Searching films that contain oxygen for a chosen band gap

We look for a crystal with a band gap of 2.73 eV within 0.20 eV among 12 films that contain oxygen. Each candidate gets its own PBE+D3 calculation in CP2K.

For each candidate, the table gives the mean nearest-neighbour distance known from earlier calculations.

```
candidate       crystal structure                    film  mean nearest-neighbour distance (Å)
CdO(110)                rock salt                   6.7 Å                                 2.28
CuBiTeO(100)               P4/nmm                   4.0 Å                                 2.30
SrCO3(010)                   Pnma                  10.3 Å                                 1.54
SnO2(001)                  rutile                   6.4 Å                                 2.01
Mg2ZnHgO4(110)                  –  8 Å, Hg at the surface                                 2.11
MgO(001)                        –  8 Å, Mg at the surface                                 2.08
GeSnO4(010)                  Cmmm                   6.6 Å                                 1.95
Al2O3(100)                   C2/m                  11.6 Å                                 1.79
MgCuO2(001)                     –  8 Å, Cu at the surface                                 2.08
TeO2(001)                P4_32_12                   7.4 Å                                 1.97
GeO2(001)                P4_12_12                   9.0 Å                                 1.74
Sr2CuO3(001)                 Immm                  19.1 Å                                 2.16
```

Earlier results for films that contain oxygen show that those with a larger mean nearest-neighbour distance mostly have a smaller band gap. We use this to guide the choice. The search begins with MgCuO2(001) and obtains 0.00 eV. That is too low, so we take a crystal with a smaller mean nearest-neighbour distance: GeO2(001), with 1.74 Å. It gives 2.03 eV. Fitting a straight line to the last two results places the target at a mean nearest-neighbour distance of about 1.62 Å. SrCO3(010), at 1.54 Å, is the closest of those left, and its result is 3.61 eV. The results so far and the search rule put the mean nearest-neighbour distance of the wanted crystal between 1.54 Å and 1.74 Å. No untried candidate falls in that range, so the search ends without a match. The closest result belongs to GeO2(001), with 2.03 eV.